Which of 10 crystals of space group P-62m has a transverse speed of sound of 2.242 km/s, within 0.040 km/s? To find out, the transverse speed of sound is calculated with SevenNet-l3i5 in SevenNet 0.13.0 for one candidate at a time. For every candidate the mean nearest-neighbour distance is already known from earlier calculations. The table below collects these values.

```
candidate    mean nearest-neighbour distance (Å)
Ta5VN6                                      2.05
Zr3Al3PdRh2                                 2.71
Zr3Al3Ag2Pd                                 2.70
ZrCuP                                       2.52
Ru5Re                                       2.68
ZrNiP                                       2.47
Zr6NiGe2                                    2.77
W6P5N                                       2.35
Sc6GaTe2                                    2.91
Ti3Co3Si2Ge                                 2.41
```

Earlier results for crystals of space group P-62m show that those with a larger mean nearest-neighbour distance mostly have a lower transverse speed of sound. This trend guides the choice of candidates.

1. We begin with Ti3Co3Si2Ge, which gives 3.268 km/s.
2. Since the value exceeds the target, the search moves to Sc6GaTe2, whose mean nearest-neighbour distance of 2.91 Å is larger. Its result is 2.240 km/s.

Since this falls within the tolerance, the search is complete and this crystal is the answer.